Finding the right pressure for the minimum optical phonon frequency of ScAlP2 (P3m1)

The question was at which pressure the minimum optical phonon frequency of ScAlP2 (P3m1) reaches 71 cm⁻¹, to within 1 cm⁻¹. I've tried to answer it with PBE calculations in Quantum ESPRESSO 7.5. I should mention that I'm limited to 0, 1, 2 and 4 GPa, and runs at any other setting aren't possible.

Starting at 0 GPa, I obtained 75 cm⁻¹. The first run used a setting at one end of the range, and its result was too high. That leaves only the settings on one side, so I tried 1 GPa next, which gave 71 cm⁻¹. That falls within the tolerance, so no further runs were needed.